# Finding the biaxial strain in the (001) plane that gives TaN (I4_1md) a chosen band gap

This part searches for a value of the biaxial strain in the (001) plane that brings the band gap of TaN (I4_1md) to 1.087 eV. Results within 0.010 eV count as a match. The method is GLLB-SC, and the program is GPAW. The structures used here come from an earlier relaxation with r2SCAN. We were limited to runs at -2, -1, 0, +1 and +2 %.

The search begins at 0 %. Here the result is 1.018 eV. This value is too low. One run does not show which way to go. So a second run is made at +2 %. It gives 1.149 eV.

A linear estimate from the last two runs puts the target near +1.1 %. The closest setting I can use is +1 %. The result there is 1.083 eV. The result matches 1.087 eV within the tolerance. So the search stops after three runs.

The following table gives each run in the order of calculation.

```
strain (%)  band gap (eV)
0                   1.018
2                   1.149
1                   1.083
```